At what biaxial strain in the (0001) plane does the in-plane stress of SiC (R3m) reach 6.1 GPa, within 1.0 GPa? Calculations with PET-OMAD-S in UPET 0.3.1 answer this. Runs are possible only at -2, -1, +1 and +2 %.

The first run, at +2 %, gives 10.5 GPa. The value so far is too high. Since more stretching needs more tensile stress, the next setting is −1 %. It gives −5.9 GPa. The linear estimate from the last two runs is about +1.2 %. We take +1 %, the nearest available, and obtain 5.5 GPa. This meets the target, 6.1 GPa, within the tolerance. The search took three runs.

Here are all the runs, in the order they were done.

| strain (%) | in-plane stress (GPa) |
|---|---|
| 2 | 10.5 |
| −1 | −5.9 |
| 1 | 5.5 |